To find a crystal among 12 crystals that contain tellurium whose minimum direct gap is 1.1 eV, within 0.1 eV, we run HSE03 calculations in VASP 6.6.1 for one candidate at a time. All structures were first relaxed with PBE and then used as they were. The mean atomic mass of each candidate is already known and is listed below.

```
candidate           mean atomic mass (u)
Cd2TeSe (P-4m2)                    107.8
BeTe (wurtzite)                     68.3
Cd5Hg3Te8 (Cm)                     136.5
PbTe (rock salt)                   167.4
HgCdTe2 (R3m)                      142.1
Mg2HgTe2Se (I-4m2)                  97.2
K5NaTe3 (P-62m)                     66.8
MgZnTe2 (R3m)                       86.2
Cd5Pb3Te8 (Cm)                     137.8
Cd2HgTe2Se (I-4m2)                 126.6
Zn3TeS2 (I-4m2)                     64.6
Pb3TeSe2 (Immm)                    151.2
```

In earlier results for crystals that contain tellurium, the mean atomic mass and the minimum direct gap mostly move in opposite directions, those with a higher mean atomic mass having a smaller minimum direct gap. We follow this trend in choosing.

A first calculation for K5NaTe3 yields a minimum direct gap of 1.6 eV. The result is too high. Following the rule of thumb, we pick MgZnTe2, which has a higher mean atomic mass of 86.2 u, and obtain 1.9 eV. Contrary to the rule of thumb, MgZnTe2 takes us further from the target. The mean atomic mass alone does not decide the outcome. Since the result is too high, we move to Cd2HgTe2Se, whose mean atomic mass of 126.6 u is higher. Its result is 0.5 eV. From a linear estimate based on the last two candidates, a mean atomic mass of about 109.3 u should meet the target. The nearest remaining crystal is Cd2TeSe, with 107.8 u, and its result is 1.1 eV. This is the crystal we wanted, and the search ended after four runs.